### A search over the pressure for a target mean nearest-neighbour distance of Ni3AgSn2Sb (Cm)

I ask at which pressure the mean nearest-neighbour distance of Ni3AgSn2Sb (Cm) reaches 2.502 Å, within 0.004 Å, and answer this with PBEsol calculations in VASP. I could only run calculations at 0, 4, 8, 12 and 16 GPa, so the answer is restricted to these settings.

I begin at 12 GPa, where I find 2.466 Å. At this point my result was too low. It is known that pressure usually brings the atoms closer together, so the next setting I chose was 4 GPa, and it yielded 2.504 Å. This matches the target of 2.502 Å within the tolerance, so I stopped the search after two runs.